Finding the biaxial strain in the (001) plane at which Ca2GeO4 (I4/mmm) reaches a target minimum direct gap

The aim is the biaxial strain in the (001) plane at which Ca2GeO4 (I4/mmm) has a minimum direct gap of 3.78 eV, to within 0.01 eV. Calculations use PBEsol in VASP 6.6.1. Only the settings -1.5, -0.75, 0, +0.75 and +1.5 % are available for calculation, and no values in between can be run.

A first run at 0 % yields 3.75 eV. That lies below the target. To find the direction, a second run is made at -0.75 %, and it gives 3.82 eV. No setting reaches the target. The neighbouring settings -0.75 % and 0 % bracket 3.78 eV, but neither result is within the tolerance. The closer one is 0 %, at 3.75 eV, and a straight line between the two results would reach the target at about -0.32 %.